Matching a required minimum direct gap among crystals of space group R3m

Among 8 crystals of space group R3m, which one reaches a minimum direct gap of 0.8 eV within 0.2 eV? HSEsol calculations in VASP 6.6.1 test one candidate at a time. Before these calculations, the structures had been relaxed with PBEsol. Known values of the mean atomic mass for all candidates:

| candidate | mean atomic mass (u) |
|---|---|
| GaInSb2 | 107.0 |
| ScInN2 | 46.9 |
| AlBN2 | 16.5 |
| AlBAs2 | 46.9 |
| AlBP2 | 24.9 |
| AlGa3AsP3 | 50.5 |
| MgZnO2 | 30.4 |
| BaSrZr2O6 | 50.3 |

Among crystals of space group R3m, a higher mean atomic mass has mostly gone with a smaller minimum direct gap in earlier results, and the search uses this as a guide.

For the first candidate, GaInSb2, the minimum direct gap comes out as 0.2 eV.

The result is too low. A crystal with a lower mean atomic mass follows, BaSrZr2O6 at 50.3 u, and gives 4.8 eV.

To lower the result, a crystal with a higher mean atomic mass is taken: AlGa3AsP3 (50.5 u). Its result is 1.9 eV.

After three runs, no crystal has been found. The results and the guiding rule place the mean atomic mass of the wanted crystal between 50.5 u and 107.0 u. None of the remaining candidates has a mean atomic mass in this interval. The nearest value, 0.2 eV, belongs to GaInSb2.